Using PBE+U in VASP, we calculate the volume per atom of one candidate after another from 11 crystals that contain caesium until one comes within 0.4 Å³ of 24.3 Å³. The mean atomic mass is already known for every candidate and is listed in the table below.

\begin{tabular}{lrr}
\hline
candidate & structure & mean atomic mass (u) \\
\hline
Cs2Fe3SnF12 & R-3m & 43.34 \\
Cs3CrF7 & P4/mbm & 53.06 \\
CsMn3As5O19 & Cm & 34.87 \\
CsVB2O6 & Pmn2\_1 & 30.15 \\
CsNb2CoO7 & Pmc2\_1 & 44.51 \\
CsMgF3 & cubic perovskite & 42.84 \\
Cs6MnGe2O8 & P-1 & 66.21 \\
Cs2MnCu3O4 & Ibam & 57.54 \\
Cs2Co3CuF12 & R-3m & 40.79 \\
Cs2V2Bi2O7 & Imm2 & 69.05 \\
Cs4BaNi3F12 & R-3m & 53.65 \\
\hline
\end{tabular}

Earlier results for crystals that contain caesium show that those with a higher mean atomic mass mostly have a larger volume per atom. This guides the choice of the next candidate.

Starting with Cs2MnCu3O4, we obtain a volume per atom of 17.5 Å³. As the result lies below the target, the next choice is Cs2V2Bi2O7, with a higher mean atomic mass of 69.05 u. It gives 24.2 Å³. Since this agrees with 24.3 Å³, the crystal sought has been found, after two runs.